The task is to find, among 11 crystals that contain tin, one with a mean nearest-neighbour distance of 2.676 Å ± 0.030 Å. Candidates are calculated one after another with PBE in SIESTA 5.4.2.

The mean atomic mass of each candidate is already known and is listed below.

| candidate | mean atomic mass (u) |
|---|---|
| MgSnN2 (R3m) | 42.8 |
| HfSi2SnO8 (Cmmm) | 40.1 |
| SnO2 (I-42d) | 50.2 |
| BaSnSeO2 (P4/mmm) | 73.4 |
| ZrSnPb2O6 (P4mm) | 72.0 |
| Hf2GeSn (R3m) | 137.1 |
| CoAgSn2 (Pmn2_1) | 101.1 |
| Cu2AgSn (P-6m2) | 88.4 |
| LaNi3Sn2 (P6/mmm) | 92.1 |
| Sn3Sb5 (P4mm) | 120.6 |
| HfZn2SnO6 (R3) | 52.4 |

For crystals that contain tin, earlier results suggest that the mean atomic mass and the mean nearest-neighbour distance mostly rise together. Candidates with a higher mean atomic mass are therefore expected to have a larger mean nearest-neighbour distance. Starting with Sn3Sb5, the calculated mean nearest-neighbour distance is 2.942 Å. The value is too high. We move to a lower mean atomic mass and take CoAgSn2 (101.1 u), which gives 2.666 Å. This crystal is the one that was looked for, so the search ends here.